The question is which strain along [0001] under uniaxial stress brings the volume per atom of Ti2CoNiO6 (R3) to 9.99 Å³, within 0.01 Å³. Calculations with PBEsol in the unnamed plane-wave code answer it. The available settings are 0, +1.2, +2.4 and +3.6 %. No others can be run.

At 0 %, the first result is 9.88 Å³. So far the result is too low. Since stretching a crystal usually gives it more volume, the next setting is +1.2 %. It gave 9.94 Å³.

Fitting a straight line to the last two points puts the target at about +2.2 %. The run at +2.4 %, the nearest option, gives 9.99 Å³. This meets the target of 9.99 Å³ within the tolerance. The search stops after three runs.